For Sr2ZrTiO6 (P4/mcc), the density is to be brought to 5.279 g/cm³ within 0.010 g/cm³ by choosing the biaxial strain in the (001) plane. Runs use PET-OMAD-S in UPET 0.3.1. Calculations are limited to 0, +1, +2 and +3 %.

First run at 0 %: the result is 5.352 g/cm³. +2 % is tried next because the value so far is too high and stretching a crystal usually lowers its density. The result is 5.202 g/cm³.

On a linear estimate the target lies at about +1.0 %. The nearest setting that can be used is +1 %. It gives 5.277 g/cm³. The result is within the tolerance. The search is complete after three runs.